The question considered here is the share of Si replaced by Sn at which SiGe (wurtzite) attains a lattice parameter a of 4.08 Å, with a tolerance of 0.02 Å. Calculations with PBE, carried out in the unnamed plane-wave code, are used to answer it. Calculations are available only at 0, 33.3, 66.7, 83.3 and 100 %.

The search begins at 100 %, where the result is 4.39 Å. A value that is too high at the very edge of the range leaves only one direction open. Accordingly, 66.7 % is tried next, with a result of 4.23 Å. A straight line through the last two runs reaches the target at about 35 %. The nearest available setting lies at 33.3 %, where the result is 4.08 Å. This lies within the tolerance, and no further runs are required.